Which biaxial strain in the (001) plane gives the target density in Ge2Sn2TeSe3 (Pm)

For Ge2Sn2TeSe3 (Pm), the density is to be brought to 5.883 g/cm³ within 0.010 g/cm³ by choosing the biaxial strain in the (001) plane. Runs use rev-vdW-DF2 in Quantum ESPRESSO 7.5. Calculations are limited to -1.5, -0.75, 0, +0.75 and +1.5 %.

A first run is made at 0 %. It gives 5.747 g/cm³. -0.75 % is tried next because the value so far is too low and stretching a crystal usually lowers its density. The result is 5.812 g/cm³. On a linear estimate the target lies at about -1.57 %. The nearest setting that can be used is -1.5 %. It gives 5.879 g/cm³. This is close enough, and the search ends.

Summary of every run, earliest first.

| strain (%) | density (g/cm³) |
|---|---|
| 0 | 5.747 |
| -0.75 | 5.812 |
| -1.5 | 5.879 |